The longitudinal speed of sound of ZnO (wurtzite) and the share of Zn replaced by Mg that delivers it

Calculations with PET-OMAD-S, run in UPET 0.3.1, are used to find the share of Zn replaced by Mg that brings the longitudinal speed of sound of ZnO (wurtzite) to 6.11 km/s, allowing 0.10 km/s either way. The choice is limited, as the calculations can be carried out only at 0, 25, 50, 75 and 100 %.

The first run, at 75 %, gives 7.09 km/s.

Too high, then. Since one result says nothing about the direction of change, a further run follows at 100 %, producing 7.78 km/s.

A straight line through the last two runs reaches the target at about 39 %. The nearest available setting is 50 %, which gives 6.56 km/s.

If the last two results are joined by a straight line, the target lies at about 32 %. The nearest setting available, 25 %, gives 6.15 km/s.

Close enough to the target of 6.11 km/s, that result ends the search.